## Looking among crystals that contain nitrogen for one with a given minimum optical phonon frequency

Here 13 crystals that contain nitrogen are screened for a minimum optical phonon frequency of 123.0 cm⁻¹, with a tolerance of 5.0 cm⁻¹, by calculating one candidate after the other with PBEsol in VASP 6.6.1.

The candidates and their bulk moduli, as obtained in earlier calculations, are as follows:

\begin{tabular}{lrr}
\hline
candidate & structure & bulk modulus (GPa) \\
\hline
Y2ScInN4 & Cm & 175.1 \\
Ca2MgAsN & P4/mmm & 72.5 \\
GaInAsN & Pmc2\_1 & 95.5 \\
ZrHfTi2N4 & Pmmm & 282.5 \\
HfSi4GeN8 & F-43m & 264.5 \\
GaIn3N4 & P-4m2 & 145.5 \\
Sc2AlIn3N6 & C2/m & 199.0 \\
ZrTiN2 & P4/mmm & 276.7 \\
ScInN2 & Pmn2\_1 & 141.2 \\
Cr3GaN & Pm-3m & 261.8 \\
Ge3N4 & P6\_3/m & 187.8 \\
Li5GaTeN2 & P4/mmm & 40.2 \\
GaBSbN & Pmn2\_1 & 114.9 \\
\hline
\end{tabular}

The choice of candidates is guided by earlier results for crystals that contain nitrogen, in which a higher bulk modulus has mostly gone together with a higher minimum optical phonon frequency.

Starting with ScInN2, the calculation gives 98.2 cm⁻¹. Being too low, this calls for a candidate with a bulk modulus that is higher. Ge3N4, at 187.8 GPa, gives 105.5 cm⁻¹. As the result lies below the target, the search continues with Sc2AlIn3N6, where the bulk modulus is higher at 199.0 GPa, and obtains 116.5 cm⁻¹. The result is too low, so a crystal whose bulk modulus is higher comes next. That is Cr3GaN (261.8 GPa), which gives 100.5 cm⁻¹. For Cr3GaN the value went the wrong way despite the rule of thumb, which shows that the bulk modulus alone does not decide the outcome. Even so, the search goes on. As the result lies below the target, the search continues with ZrHfTi2N4, where the bulk modulus is higher at 282.5 GPa, and obtains 120.4 cm⁻¹. This crystal fits the requirement, so no further candidates need to be checked.